In this section I try to find which of 11 crystals that contain indium has a band gap of 1.665 eV to within 0.070 eV, calculating the band gap of one candidate after another with r2SCAN in GPAW 26.7.0. The crystal structures used here had already been relaxed with PBEsol before these calculations were carried out.

The table below lists the known mean atomic mass of all the candidates.

| candidate | mean atomic mass (u) |
|---|---|
| AlInP2 (R3m) | 50.94 |
| GaIn2SbP2 (P3m1) | 80.51 |
| MgGaInTe4 (I-4) | 102.75 |
| AlGaIn2O4 (P-3m1) | 48.79 |
| GaIn3Se4 (I-42m) | 91.26 |
| Sc2InN3 (P2_1/m) | 41.13 |
| ScGa2InN4 (P2/m) | 44.41 |
| Al2In2AsP3 (Amm2) | 56.43 |
| LiIn2Pt (Heusler) | 107.92 |
| Al4GaIn2BN8 (Cm) | 33.13 |
| YIn2N3 (Immm) | 60.09 |

Among crystals that contain indium, previous results suggest that when the mean atomic mass is higher, the band gap is mostly smaller, so this relation was used to select candidates. The search begins with YIn2N3, for which the calculation gives 0.921 eV. Since the result is too low, I chose a crystal with a lower mean atomic mass next, namely Sc2InN3 (41.13 u), and it gives 1.652 eV. Since this result lies within the tolerance, this crystal is the one being looked for, and the search was complete after two runs.